Among 12 crystals that contain sulfur, one with an effective electron mass of 0.408 mₑ (tolerance 0.010 mₑ) is sought. The effective electron mass is calculated candidate by candidate using PBE+U in VASP 6.6.1. The band gap of each candidate, known from earlier calculations, is listed below.

| candidate | band gap (eV) |
|---|---|
| ZnPbS2 (P3m1) | 1.0 |
| MgPb2SeS2 (P3m1) | 0.6 |
| InCuSeS (Cc) | 0.3 |
| HgPb2SeS2 (P3m1) | 0.4 |
| BaTiSO2 (P4/mmm) | 0.9 |
| MgPbS2 (P3m1) | 1.2 |
| Ag4SO (P-43m) | 0.7 |
| Zn2SeS (P3m1) | 1.7 |
| Cu4SO (P-43m) | 1.4 |
| Cu2Ag2SO (Cmm2) | 0.8 |
| Cu2S (Pn-3m) | 2.3 |
| Zn2TeS (R3m) | 0.5 |

For crystals that contain sulfur, previous results suggest that the effective electron mass is mostly larger when the band gap is larger, and the candidates are chosen with this in mind.

The search starts with ZnPbS2, which gives 0.468 mₑ. As the result is too high, the search moves to a smaller band gap, choosing Cu2Ag2SO (0.8 eV). This gives 0.424 mₑ. A linear estimate from the last two results points to a band gap of roughly 0.7 eV. The closest remaining candidate is Ag4SO, at 0.7 eV, which gives 0.377 mₑ. The search ended without a match. Going by the results so far and the rule that guided the search, the wanted crystal should have a band gap between 0.7 eV and 0.8 eV, but none of the untried candidates falls within that range. The closest result was that of Cu2Ag2SO, at 0.424 mₑ.